Goal: a mean nearest-neighbour distance of 1.9809 Å for HfNbSi2C4 (P3m1), within 0.0009 Å, by tuning the strain along [0001] under uniaxial stress. Calculations: optB88-vdW in SIESTA. My runs have to be done at one of -1.5, -0.75, 0, +0.75 and +1.5 %.

Starting at +1.5 %, I get 1.9848 Å. The current value is too high, and stretching a crystal usually moves its atoms apart. That points me to +0.75 %, which came out at 1.9806 Å. This is within tolerance, so the search ends after two runs. I estimate by interpolation that exactly 1.9809 Å lies at about +0.804 %.